**Finding the biaxial strain in the (001) plane at which NbAlPb2O6 (P4/mmm) has the wanted volume per atom**

Using PET-OMAD-S+D3(BJ) in UPET 0.3.1, we search for the biaxial strain in the (001) plane that brings the volume per atom of NbAlPb2O6 (P4/mmm) to 11.99 Å³, accepting any result within 0.01 Å³. Only the settings 0, +0.5, +1 and +1.5 % are available for runs.

The first run, at 0 %, gives 11.91 Å³. Our current value was too low. Physics helps here: stretching a crystal usually gives it more volume. That fixes the side of the next setting, +1 %, and the run there gave 12.07 Å³. The last two runs define a straight line that crosses the target at about +0.50 %. At +0.5 %, the closest setting we can use, the result is 11.99 Å³. This result is inside the tolerance, so the search is complete.